A crystal is sought among 11 crystals that contain scandium whose band gap lies within 0.100 eV of 1.055 eV. The candidates are calculated in turn with WC, run in ABINIT. Structural relaxation preceded the calculations and was done with r2SCAN.

The following table gives the known mean atomic mass of every candidate.

```
candidate	structure	mean atomic mass (u)
ScN	rock salt	29.48
YScO3	P2_1/m	36.37
K2ScBO4	F-43m	24.74
ScInN2	Pmn2_1	46.95
Sc2Si2O7	Fd-3m	23.46
YSc2InN4	I-4m2	43.71
Na3ScCl4F2	I4/mmm	29.37
ScBO3	R-3c	20.75
Y2ScIn3N6	C2	54.27
ScAu2BiO4	P-3m1	88.98
Sc2AlIn3N6	P2/m	45.45
```

For crystals that contain scandium, earlier results suggest that a higher mean atomic mass usually comes with a smaller band gap, so the choice follows that trend.

1. First, YScO3 is calculated, with a band gap of 4.094 eV.
2. This is too high, so a crystal with a higher mean atomic mass is taken next: ScAu2BiO4, with 88.98 u. It gives 1.085 eV.

The search ends here after two runs: this crystal meets the target.